### The share of Pb replaced by Sn required for a chosen density in PbO2 (rutile)

The task is to find the share of Pb replaced by Sn that puts the density of PbO2 (rutile) at 6.5 g/cm³, with a tolerance of 0.1 g/cm³. We calculate with PBE+D3, using CP2K. The available settings are 0, 25, 75 and 100 %. There are no runs at any other setting.

The first calculation, at 25 %, yields 8.4 g/cm³. That is too high, and one run does not tell us which way to go. So a second run at 0 %: it gives 8.9 g/cm³. Moving that way made it worse, so 100 % next, on the other side. Result: 6.6 g/cm³. Inside the tolerance. The search finishes after three runs.